Finding the biaxial strain in the (100) plane at which CePtSi2 (Cmcm) reaches the wanted strain normal to the plane

We want to know at which biaxial strain in the (100) plane the strain normal to the plane of CePtSi2 (Cmcm) comes to -1.010 %, give or take 0.200 %. The calculations were done with CHGNet 0.3.0 in the chgnet package. Keep in mind that we can run it at -1, -0.5, +0.5 and +1 %, and at no other setting.

I started at +1 %, which gave -1.832 %. The value so far is too low. Since a crystal that is stretched in a plane usually gets thinner across it, the next setting belongs on the side that corrects this, so I tried -0.5 %, which gives 0.769 %. Going by a straight line through the last two points, the target should be reached near +0.53 %. The nearest available setting, +0.5 %, gave -0.949 %. That meets the target within the tolerance, so there was no need to go further. In all, the search used three runs.